The goal is a crystal with a transverse speed of sound of 3.5 km/s, within 0.1 km/s, from among 14 crystals of space group P1. Each candidate is computed separately using PET-OMat-S in UPET 0.3.1. Values of the mean nearest-neighbour distance from earlier calculations are given below for all candidates.

```
candidate      mean nearest-neighbour distance (Å)
Ba4Sn3PbS8                                    2.78
AlGa3In4As4P4                                 2.48
Ba4SnPb3S8                                    2.84
Si8Ge3Sn                                      2.40
Hf2Sn2Te3Se4S                                 2.57
HfZn4Si2GeN8                                  1.87
BeCu2GeTeSe3                                  2.35
NaAgBi2P4Se12                                 2.34
Y2Al3GaN6                                     1.97
Al6GaBP8                                      2.25
Y2AlGa3N6                                     1.99
ZnCuAgSnSe4                                   2.50
MgZnSiGeN4                                    1.86
Fe4Sb3AsS4                                    2.30
```

For crystals of space group P1, earlier results indicate that the transverse speed of sound is mostly lower where the mean nearest-neighbour distance is larger. This serves as a guide.

The calculation for Al6GaBP8, the first candidate, yields 4.5 km/s. To bring the value down, a candidate with a larger mean nearest-neighbour distance is taken: ZnCuAgSnSe4, at 2.50 Å. The result is 1.9 km/s. A straight line through the last two results puts the target at a mean nearest-neighbour distance of about 2.35 Å. Of the remaining candidates, BeCu2GeTeSe3 is nearest, with 2.35 Å. It gives 2.3 km/s. The result falls short of the target. The next candidate should have a smaller mean nearest-neighbour distance, and Fe4Sb3AsS4, at 2.30 Å, is chosen. It yields 3.6 km/s. This crystal fulfils the condition. The search ends after four runs.